Calculations with AM05+U in VASP are used to find the biaxial strain in the (100) plane at which GaCuSeS (Cc) attains a density of 4.907 g/cm³, to within 0.020 g/cm³. Runs can be carried out at -2.4, -1.2, 0, +1.2 and +2.4 %, and at no other setting.

A first calculation at 0 % yields 5.077 g/cm³. The value obtained so far is too high. Since stretching a crystal usually lowers its density, the next run uses +2.4 %, which gives 4.910 g/cm³. The result therefore matches the target of 4.907 g/cm³ within the tolerance, and no further runs are needed.